Problem: which of 10 crystals that contain niobium has a heat capacity at 300 K of 22.5 J/(K·mol of atoms), within 0.2 J/(K·mol of atoms)? I calculate the heat capacity at 300 K with PET-OMAD-S in UPET, one candidate at a time.

I start from the volumes per atom found in earlier calculations, listed here for each candidate.

| candidate | volume per atom (Å³) |
|---|---|
| LiNbO2 (P6_3/mmc) | 9.397 |
| TiNb2C3 (Immm) | 10.658 |
| TaNbAl6 (Cmmm) | 15.614 |
| TaNbC2 (R-3m) | 10.990 |
| NbCo2Rh (P4/mmm) | 12.514 |
| TaNbC2 (P4/mmm) | 10.981 |
| TaNbW2 (F-43m) | 16.507 |
| Nb6IrSn (Pm-3) | 17.407 |
| TaNbRu2Sb2 (P-4m2) | 19.131 |
| TiTaNb2 (Heusler) | 17.236 |

Earlier results for crystals that contain niobium show that those with a larger volume per atom mostly have a higher heat capacity at 300 K. I use this to choose the next candidate.

For TiNb2C3, my first candidate, I obtain 18.5 J/(K·mol of atoms).

The value is too low, so the next candidate is TaNbW2, with a larger volume per atom of 16.507 Å³. It yields 24.0 J/(K·mol of atoms).

The straight line through the last two results crosses the target at a volume per atom of about 14.912 Å³. I therefore calculate TaNbAl6 (15.614 Å³), which gives 22.6 J/(K·mol of atoms).

With this I have found the crystal for the target of 22.5 J/(K·mol of atoms) after three runs.